Which pressure brings the volume per atom of In2AsP (P-4m2) to 27.3 Å³, give or take 0.1 Å³? Runs with PBE in GPAW settle it. The available runs cover 0, 1, 2 and 4 GPa and nothing in between.

A first run at 0 GPa returns 27.8 Å³. It is known that pressure lowers the volume per atom. With the current value too high, the search moves to 2 GPa and obtains 26.9 Å³. A linear estimate based on the last two runs lands at about 1.1 GPa, so the next run uses 1 GPa, the nearest available setting. It gives 27.3 Å³. With the target reached within the tolerance, no further runs are needed. In total the search took three runs.